Candidates among crystals that contain indium for a specified shear modulus

Question: which of 11 crystals that contain indium reaches a shear modulus of 8 GPa, within 2 GPa? I compute candidates one by one using SevenNet-l3i5 in SevenNet 0.13.0.

Earlier calculations supply the following formation energies for the candidates.

```
candidate,structure,formation energy (eV/atom)
AlIn5Sb2As4,Pmm2,-0.223
Ga4In4As3P5,Cm,-0.303
Ga3InSb4,P-43m,-0.126
AlGaInSb3,P3m1,-0.125
ScGa2InO6,P-3m1,-2.203
Ta6InSn,Pm-3,0.038
Al5In,C2/m,0.088
Ti6InSn,Pm-3,-0.270
Mg4NbInO8,I-4,-2.349
YGa2InO6,Cm,-2.103
Al3InN4,Cmmm,-0.698
```

For crystals that contain indium, earlier results show formation energy and shear modulus mostly moving in opposite directions: a higher formation energy usually means a lower shear modulus. I pick candidates accordingly.

My first run is for Al3InN4. The shear modulus is 103 GPa. Too high. I pick Al5In, with a higher formation energy of 0.088 eV/atom, and get 7 GPa. The result is close enough to 8 GPa. I take this crystal as the answer.